At which share of Se replaced by S does the ionisation energy of As2Se3 (single layer) reach 5.45 eV, within 0.06 eV? PBEsol calculations in GPAW 26.7.0 answer this. Calculations are limited to the settings 0, 33.3, 83.3 and 100 %.

A first calculation at 100 % yields 5.78 eV. The first run used an end setting of the range and its result was too high, so only settings on one side remain. The next is 33.3 %, which gives 5.32 eV. The target lies between the results at 33.3 % and 100 %, so the next run is at 83.3 %: 5.63 eV. Neither 33.3 % nor 83.3 %, two neighbouring settings, gives a result within the tolerance, although 5.45 eV lies between their results. 33.3 % comes closest with 5.32 eV. The interpolated setting is about 54 %.